Search for a specified maximum zone-centre phonon frequency without LO shift in crystals of space group Cm

The aim is to find, among 12 crystals of space group Cm, one whose maximum zone-centre phonon frequency without LO shift equals 152 cm⁻¹ within 20 cm⁻¹. Candidates are calculated one at a time with PBE, using VASP. For each candidate, the mean atomic mass is available in advance, as listed below.

```
candidate    mean atomic mass (u)
MgZnCd2Te4                 103.11
YAlIn2N4                    50.19
ScAlO3                      23.99
In3SbAsP                    95.35
Zn2Hg3Te4Se                132.19
Ga3SbAsP                    72.80
Ge2BiSbTe5                 123.78
AlIn4As5                    86.09
Al3SbAsP                    51.43
YAlGaN3                     37.94
SiGe                        50.36
La2LuAlO6                   57.58
```

The choice of candidates follows a trend from earlier results for crystals of space group Cm: a higher mean atomic mass mostly comes with a lower maximum zone-centre phonon frequency without LO shift.

We start with In3SbAsP, which gives 288 cm⁻¹. Since the result exceeds the target, the next candidate has a higher mean atomic mass. This is Zn2Hg3Te4Se (132.19 u), which gives 170 cm⁻¹. This matches the target of 152 cm⁻¹, so the search ends with this crystal.